**The shear strain between [001] and [110] at which SiO2 (rutile) reaches a target mean nearest-neighbour distance**

We ask at which shear strain between [001] and [110] the mean nearest-neighbour distance of SiO2 (rutile) reaches 1.773 Å within 0.001 Å, and answer this with optB88-vdW calculations in SIESTA. We compute this quantity only at 0, +1.5, +3 and +4.5 %.

The first run, at +4.5 %, gives 1.771 Å.

Because the first run sits at an extreme setting and its value falls short of the target, every remaining candidate lies on one side. The next run uses +3 % and yields 1.776 Å.

Between +3 % and +4.5 %, two adjacent settings, the result passes through the target of 1.773 Å without either run landing within the tolerance. The better of the two is +4.5 %, at 1.771 Å. A linear estimate puts the crossing at roughly +3.9 %.